## Finding a crystal with a given density among crystals that contain copper

Take 10 crystals that contain copper. We look for a density of 6.465 g/cm³, with a tolerance of 0.200 g/cm³. We calculate one crystal after another with PBEsol in VASP.

We do know the mean atomic mass of every candidate. The table lists it:

| candidate | structure | mean atomic mass (u) |
|---|---|---|
| Cd5CuO6 | P31m | 60 |
| ZnCu2GeS4 | I-4 | 49 |
| PdCu3N | Pm-3m | 62 |
| Ga2Cu3 | R-3m | 66 |
| AlCuS2 | P6_3/mmc | 39 |
| Cu2AgPt | P4/mmm | 108 |
| TiAlCu2 | P4mm | 50 |
| NiCu2Ag | Pmm2 | 73 |
| CuRhF8 | Imm2 | 32 |
| CdCu4S5 | R3m | 53 |

Earlier results for crystals that contain copper show a trend. Those with a higher mean atomic mass mostly have a higher density. We use this to guide the choice.

1. First up is NiCu2Ag, which gives 9.758 g/cm³.
2. Too high. We move to TiAlCu2, whose mean atomic mass is lower at 50 u. That gives 6.243 g/cm³.
3. We fell short. So we pick CdCu4S5, which has a higher mean atomic mass of 53 u. The result is 4.806 g/cm³.
4. The rule of thumb fails for CdCu4S5. Its result is further from the target. The mean atomic mass is only part of the picture. We fell short. So we pick Ga2Cu3, which has a higher mean atomic mass of 66 u. The result is 8.511 g/cm³.
5. Use the last two results for a linear estimate. It gives a mean atomic mass near 59 u. The best match left is Cd5CuO6, at 60 u, which gives 6.496 g/cm³.

This is close enough to 6.465 g/cm³. So this crystal is the one we wanted.